Which share of Cs replaced by K brings the lattice parameter c of Cs2Se3 (Cmc2_1) to 8.18 Å? We accept anything within 0.03 Å. To find out, we run PET-MAD-S 1.6 in UPET. Nothing between the listed points is computed. The available settings are 0, 25, 50, 75 and 100 %.

First try: 0 %. That gives 8.31 Å. With the extreme setting yielding an excessive value in the first run, the remaining candidates all lie on a single side. The subsequent calculation at 25 % returns 8.18 Å. This meets the target 8.18 Å within the tolerance. No more runs are needed.